For Ta3NbO10 (Pm), the volume per atom depends on the biaxial strain in the (001) plane. Runs with PBEsol in VASP find the biaxial strain in the (001) plane that gives 13.640 Å³, within 0.020 Å³. Runs are possible only at -3.6, -2.4, -1.2 and 0 %.

At 0 %, the first run gives 13.798 Å³. The value so far is too high. Since stretching a crystal usually gives it more volume, the next setting is −1.2 %. It gives 13.654 Å³. This lies within the tolerance. The search is complete after two runs.